## Setting the maximum zone-centre phonon frequency without LO shift of MgAl2C2 (P-3m1) by adjusting the pressure

The maximum zone-centre phonon frequency without LO shift of MgAl2C2 (P-3m1) depends on the pressure, and the task is to find the setting at which it equals 688.77 cm⁻¹ within 2.00 cm⁻¹. All calculations use PBEsol in VASP 6.6.1. Runs can be carried out only at 0, 2, 4 and 8 GPa, so the answer has to be found among these settings.

Starting at 2 GPa, the calculation returns 660.93 cm⁻¹. This falls short of the target. To learn which way the setting has to go, a second run is made at 4 GPa, giving 670.78 cm⁻¹.

A straight line through the last two results reaches the target at about 7.7 GPa. The nearest available setting is 8 GPa, which gives 689.46 cm⁻¹. This result lies close enough to the target, so no further runs are needed.